Among 11 crystals of space group Cmmm, one with a minimum optical phonon frequency of 139.5 cm⁻¹ within 3.0 cm⁻¹ is searched for. Each candidate is calculated in turn with PBE using GPAW 26.7.0. For each candidate, the bulk modulus from previous calculations is shown in the table below.

| candidate | bulk modulus (GPa) |
|---|---|
| Ta3Nb | 188.54 |
| AlMo | 177.09 |
| Zr3GeO8 | 198.34 |
| HfW | 181.48 |
| TaW | 245.51 |
| WMo | 281.19 |
| HfGeO4 | 212.97 |
| MgMnF4 | 89.67 |
| VWSi2Ge2 | 174.70 |
| NbW | 235.27 |
| Cs3RbF4 | 21.49 |

Earlier results for crystals of space group Cmmm show that those with a higher bulk modulus mostly have a higher minimum optical phonon frequency. This is used to guide the choice of candidates. Ta3Nb is calculated first, giving 61.8 cm⁻¹. This is too low, so a crystal with a higher bulk modulus is taken next: WMo, with 281.19 GPa. It gives 138.6 cm⁻¹. With two runs made in total, this crystal is identified as the one sought.